We look for the isotropic strain at which the pressure of Rh (fcc) reaches 14.5 GPa within 1.0 GPa, and answer this with r2SCAN calculations in the unnamed code. Only the settings -3, -2.5, -2, -1.5, -1 and -0.5 % are open to calculation.

A first calculation at -1 % gives 9.1 GPa. The value so far is too low. Since compressing the lattice raises the pressure, the next run moves to -2.5 %, which gives 25.8 GPa. From a linear estimate through the last two runs, the target lies at about -1.49 %. The closest setting we can use is -1.5 %, which gives 14.3 GPa. The result meets the target within the tolerance, and the search stops after three runs.

All runs discussed above appear below, listed in the order in which they ran.

| strain (%) | pressure (GPa) |
|---|---|
| -1 | 9.1 |
| -2.5 | 25.8 |
| -1.5 | 14.3 |